Of 8 films with (11-20) faces that contain selenium, one was sought with an electron affinity of 2.170 eV, within 0.030 eV. The electron affinity was calculated candidate by candidate, using PBE0@PBE in GPAW. Structures used here came from an earlier relaxation with r2SCAN. The band gap of each candidate was already known from earlier calculations:

```
candidate        crystal structure    film  band gap (eV)
MgBeSe2(11-20)                P3m1   9.7 Å            4.6
GeSnSeS(11-20)                 R3m   8.0 Å            2.1
Cd2TeSe(11-20)                P3m1   4.5 Å            3.6
NaInSe2(11-20)                R-3m   7.9 Å            3.3
MgCdSeS(11-20)                P3m1   8.3 Å            3.7
Mg3Se2S(11-20)                P3m1   6.2 Å            4.4
MgZnSe2(11-20)                P3m1  10.4 Å            4.0
Zn2CdSe3(11-20)               P3m1   4.1 Å            3.9
```

The next candidate was chosen using earlier results for films with (11-20) faces that contain selenium, in which a larger band gap mostly came with a smaller electron affinity. Run 1 was on GeSnSeS(11-20). The electron affinity came to 3.372 eV. Since the value was too high, the next candidate needed a larger band gap. Mg3Se2S(11-20), at 4.4 eV, was run and gave 2.596 eV. To bring the value down toward the target, a larger band gap was tried: MgBeSe2(11-20), at 4.6 eV, which gave 2.174 eV. Its result lay within the tolerance, so this was the crystal looked for. The search ended after three runs.